### Searching crystals of space group R3m for a target elastic constant C13

Which of 10 crystals of space group R3m has an elastic constant C13 of 83 GPa, within 5 GPa? We calculate the elastic constant C13 for one candidate at a time, with PET-OMAD-S in UPET 0.3.1.

Earlier calculations give the mean nearest-neighbour distance of each candidate. The table lists them.

| candidate | mean nearest-neighbour distance (Å) |
|---|---|
| TaVSiC | 2.203 |
| Zn3Al2Pt3 | 2.490 |
| In2PN | 2.267 |
| ScAlSb2 | 2.701 |
| NbGaGeC | 2.128 |
| Zr3HfWC5 | 2.278 |
| TiWSiC | 2.236 |
| Mg5Te3Se2 | 2.655 |
| AlIn4Sb5 | 2.771 |
| Hf6NbC4N3 | 2.253 |

The choice follows a trend seen in earlier results for crystals of space group R3m. In these crystals, the elastic constant C13 mostly falls as the mean nearest-neighbour distance rises. A larger mean nearest-neighbour distance usually means a lower elastic constant C13.

The search begins with NbGaGeC. The calculation gives 105 GPa.

To bring the value down, we need a larger mean nearest-neighbour distance. TaVSiC has 2.203 Å and gives 158 GPa.

The rule of thumb fails for TaVSiC. Its result lies further off. Clearly the mean nearest-neighbour distance is not the only factor, so the search goes on. To bring the value down, we need a larger mean nearest-neighbour distance. Zn3Al2Pt3 has 2.490 Å and gives 81 GPa.

The result is within the tolerance of the target value. This crystal is the answer.